At which biaxial strain in the (11-20) plane does the strain normal to the plane of AlGa4Sb5 (R3m) reach 0.5 % within 0.1 %? Determined by calculations with PBEsol in VASP. Only the settings -1.6, -0.8, +0.8 and +1.6 % are available for runs.

Run 1 at +1.6 %: -0.9 %. The value so far is too low. Since a crystal that is stretched in a plane usually gets thinner across it, the next setting is +0.8 %, which gives -0.5 %. Correct direction but too small a step. Run at -0.8 % gives 0.5 %. The search is complete after three runs, as this result lies within tolerance.